**Finding the pressure at which Sn (I4_1/amd) reaches a given lattice parameter a**

Aim: find the pressure at which Sn (I4_1/amd) has a lattice parameter a of 5.628 Å (tolerance 0.010 Å). Method: PBEsol, run in VASP 6.6.1. Calculations are limited to the settings 0, 2, 4, 6 and 8 GPa.

The first calculation, at 0 GPa, comes out at 5.825 Å.

As the value is too high and pressure usually shortens the lattice parameters, the search moves to 4 GPa. This gives 5.711 Å.

A straight line through the last two runs reaches the target at about 6.9 GPa. Nearest available setting is 6 GPa, which gives 5.664 Å.

The last two runs, joined by a straight line, meet the target at roughly 7.5 GPa. Using 8 GPa, the nearest available, gives 5.623 Å.

Result at 8 GPa is 5.623 Å, which is within tolerance. Stopping here, four runs in all.